Identifying a crystal with a set band gap among crystals that contain germanium

Among 11 crystals that contain germanium, we search for one with a band gap of 2.03 eV within 0.10 eV. Candidates are computed one by one using PBE+D3(BJ) in SIESTA. As a starting point, the table below gives the volume per atom of each candidate from earlier calculations.

| candidate | structure | volume per atom (Å³) |
|---|---|---|
| Si8Ge3C3 | Cm | 16.438 |
| Ge3Sn8C3 | Cm | 23.998 |
| Mg6SiGe2 | Immm | 21.175 |
| MgZnGe2O6 | R3 | 10.177 |
| CsGeBr2Cl | Cm | 33.248 |
| GeSiC2 | P3m1 | 11.265 |
| MgZnSiGeO6 | R3 | 9.583 |
| MgGeO2 | P2_1/m | 13.704 |
| KAgGeS3 | P2_1 | 24.343 |
| MgGeN2 | P3m1 | 12.268 |
| MgGeN2 | Pna2_1 | 12.033 |

Among crystals that contain germanium, a larger volume per atom has mostly gone with a smaller band gap in earlier results. The choice of candidates follows this trend. First in line is MgGeN2 (Pna2_1), with a band gap of 2.62 eV. A larger volume per atom is needed, and Si8Ge3C3 (16.438 Å³) is calculated next, returning 0.00 eV. A straight line through the last two results puts the target at a volume per atom of about 13.025 Å³. Closest among those left is MgGeO2 (13.704 Å³), which gives 2.02 eV. Since this agrees with the target of 2.03 eV, the search ends with this crystal.